# Finding the thickness of a film with (11-20) faces that gives MgTe (wurtzite) the wanted mean nearest-neighbour distance

At which thickness of a film with (11-20) faces does MgTe (wurtzite) have a mean nearest-neighbour distance of 2.7610 Å? We accept a deviation of 0.0010 Å. The calculations use MACE-MPA-0 in MACE 0.3.16. You can run the calculation at 6.8, 11.4, 16 and 20.5 Å, but at no other setting.

Run 1 is at 11.4 Å. We get 2.7695 Å. This is too high. One run does not show which way to go. So we make a second run at 6.8 Å. It gives 2.7610 Å. This lies within the tolerance. The search took two runs.